The search looks among 10 crystals that contain aluminium for one with a band gap of 2.7 eV, within 0.1 eV. Each candidate is calculated in turn with LDA in SIESTA 5.4.2. The crystal structures had been relaxed with rVV10 before these calculations.

Each candidate's mean atomic mass is known beforehand, as listed below.

```
candidate         mean atomic mass (u)
AlB5N6 (P-6m2)                   13.76
Al5InAsN5 (P3m1)                 32.89
Al5BAsN5 (P3m1)                  24.22
Al2NCl (P3m1)                    25.86
AlBSb2 (Amm2)                    70.33
AlGaBN3 (P-3m1)                  24.92
AlB3N4 (Imm2)                    14.43
AlB5P6 (P-62m)                   22.24
AlB2N3 (R32)                     15.10
AlBP2 (Amm2)                     24.93
```

The search was guided by earlier results for crystals that contain aluminium. In these, the band gap is mostly smaller where the mean atomic mass is higher. First, Al5BAsN5 is tried. It gives a band gap of 0.0 eV. This lies below the target. A lower mean atomic mass is needed. AlB5N6 has 13.76 u and gives 3.2 eV. A linear estimate from the last two results gives a mean atomic mass of about 15.39 u. The closest remaining crystal is AlB2N3, at 15.10 u. Its result is 2.2 eV. The result is too low. The next crystal, AlB3N4 (Imm2), has a lower mean atomic mass of 14.43 u. It yields 3.0 eV. Of the values computed in four runs, the one for AlB3N4 (Imm2) (3.0 eV) came closest. By those results and the search rule, the wanted crystal should have a mean atomic mass between 14.43 u and 15.10 u. No untried candidate falls there, so the search ends without a result.